Target: a band gap of 0.27 eV for Na4CuPdF8 (P-1), within 0.02 eV. Variable: biaxial strain in the (001) plane. Method: PBEsol in the unnamed code. The available settings are restricted to -1.2, 0, +1.2 and +2.4 %.

At +1.2 %, the first calculation yields 0.49 eV. Since the value is too high and its dependence on the setting is not yet known, a second run is made at 0 %. It gives 0.39 eV.

Fitting a straight line to the last two results puts the target near -1.4 %. The run is made at -1.2 %, the nearest available setting, and gives 0.28 eV. This is within the tolerance of the target, and the search stops after three runs.